**Tuning the work function of SnP (rock salt) by thickness of a film with (001) faces**

The aim was to find the thickness of a film with (001) faces at which SnP (rock salt) attained a work function of 4.80 eV within 0.02 eV. Calculations were performed with PBE in CP2K. Only the settings 5.6, 11.2, 16.8 and 22.4 Å were available for the calculations.

The first run, at 11.2 Å, gave 4.52 eV. The result fell short of the target. Since one run could not indicate the direction, a further run followed at 22.4 Å, which gave 4.39 eV. Reversing the direction of the last step, a run at 5.6 Å gave 4.81 eV. The result was accordingly accepted as matching the target of 4.80 eV, and the search was stopped.